We want to find the number of layers at which BN (P-6m2) has a band gap of 4.33 eV, give or take 0.02 eV. To get there, we run LDA in FLEUR. Before any of this, the crystal structures were relaxed using r2SCAN+rVV10. Keep in mind that the choices are 1, 2, 3 and 5 layers. We can't do a run at any other setting.

At 3 layers, the result is 4.26 eV. We're under the target. To see which way things go, we try 5 layers, and that gives 4.20 eV. We moved away from the target there, so next we go to 2 layers, on the opposite side, which gives 4.32 eV. So we're within the tolerance, and that ends the search.